Matching a target Sommerfeld coefficient among crystals of space group P4/mmm

Here we search 13 crystals of space group P4/mmm for a Sommerfeld coefficient of 7.1 mJ/(K²·mol of atoms), to within 0.3 mJ/(K²·mol of atoms). Each candidate is calculated in turn with PBEsol+DMFT, using w2dynamics. The structures used here had been relaxed beforehand with a different method, r2SCAN. The calculations assume a paramagnet at 600 K. From previous calculations, the maximum instantaneous d-shell moment of every candidate is known. The table lists them.

```json
[
  {"candidate": "CrIr", "max. instantaneous moment of a d shell (μB)": 2.13},
  {"candidate": "Ni6PtSn", "max. instantaneous moment of a d shell (μB)": 1.06},
  {"candidate": "ZrNbN2", "max. instantaneous moment of a d shell (μB)": 1.61},
  {"candidate": "AlGaRu2", "max. instantaneous moment of a d shell (μB)": 1.44},
  {"candidate": "NbAl5Ni4", "max. instantaneous moment of a d shell (μB)": 1.72},
  {"candidate": "SrCaRu2O6", "max. instantaneous moment of a d shell (μB)": 1.78},
  {"candidate": "Al4CoNi", "max. instantaneous moment of a d shell (μB)": 1.31},
  {"candidate": "VAlCo2", "max. instantaneous moment of a d shell (μB)": 1.94},
  {"candidate": "Pt3Ru", "max. instantaneous moment of a d shell (μB)": 1.60},
  {"candidate": "GaPd5P", "max. instantaneous moment of a d shell (μB)": 0.75},
  {"candidate": "MnFe", "max. instantaneous moment of a d shell (μB)": 2.14},
  {"candidate": "MgNbPt2", "max. instantaneous moment of a d shell (μB)": 1.73},
  {"candidate": "HfVCo2", "max. instantaneous moment of a d shell (μB)": 2.19}
]
```

Previous results for crystals of space group P4/mmm point to a simple pattern. Where the maximum instantaneous d-shell moment is larger, the Sommerfeld coefficient is mostly larger as well, and the search follows that.

The search opens with Al4CoNi, and the result is 1.5 mJ/(K²·mol of atoms). Below target. Next is VAlCo2, chosen for its larger maximum instantaneous d-shell moment (1.94 μB), and it gives 8.5 mJ/(K²·mol of atoms). By a straight line through the two latest points, the target corresponds to a maximum instantaneous d-shell moment of about 1.81 μB. We pick SrCaRu2O6, at 1.78 μB, and get 6.9 mJ/(K²·mol of atoms). This crystal meets the target, so the search is done.